Calculations with CHGNet 0.3.0 in the chgnet package were made to find at which pressure the lattice parameter a of ZrHfO4 (P-4m2) would come to 3.5596 Å, with a tolerance of 0.0040 Å. No settings other than 0, 4, 8, 12 and 16 GPa could be used for the runs.

A first run was made at 4 GPa. It gave 3.5945 Å. The value obtained so far was too high. Since pressure usually shortens the lattice parameters, the next run used 8 GPa, which gave 3.5763 Å. The last two runs, joined by a straight line, pointed to about 11.7 GPa. The next run was therefore made at 12 GPa, the nearest setting available, and gave 3.5606 Å. This result met the target of 3.5596 Å within the tolerance, which ended the search after three runs.